Which of 8 crystals of space group P2/m has a band gap of 0.395 eV, within 0.020 eV? The band gap is calculated with PBEsol+D3(BJ) in GPAW, one candidate at a time. The crystal structures had been relaxed beforehand with PBEsol. The candidates are listed with their known mean atomic masses:

```
candidate   mean atomic mass (u)
NaLaMg4Bi4                109.50
Cu7AuO4                    58.82
Si3SnO8                    27.58
NaLaMg4P4                  38.30
NaLaMg4Sb4                 74.62
NaLaMg4As4                 55.88
AlSbP2Br2                  61.75
Cu7AgO4                    51.39
```

The selection was guided by earlier results for crystals of space group P2/m, according to which those with a higher mean atomic mass mostly have a smaller band gap.

Starting with Cu7AgO4, a band gap of 0.541 eV is obtained. The value exceeds the target. A higher mean atomic mass is chosen, that of NaLaMg4As4 (55.88 u), giving 0.834 eV. The result for NaLaMg4As4 moved away from the target, against the rule of thumb. The mean atomic mass is therefore not all that counts. The search is continued. Since the result is too high, AlSbP2Br2 follows, its mean atomic mass being higher at 61.75 u. It gives 0.000 eV. The target corresponds, by a straight line through the two latest results, to a mean atomic mass of about 58.97 u. Cu7AuO4 is closest at 58.82 u. It gives 0.395 eV. The crystal sought is therefore this one. No further candidates were examined.